## Search over biaxial strain in the (001) plane for a given density in La2Hg3Pt3 (Amm2)

For La2Hg3Pt3 (Amm2), the biaxial strain in the (001) plane that gives a density of 13.852 g/cm³, within 0.008 g/cm³, is sought here with PBEsol in VASP. The accessible settings are limited to -2.4, -1.6, -0.8 and 0 %, and no intermediate values can be run.

At 0 %, the first run gives 13.745 g/cm³.

It is known that stretching a crystal usually lowers its density. With the current value too low, the search moves to -1.6 %, and the run returns 13.850 g/cm³.

This is within the tolerance of the target, and the search ends.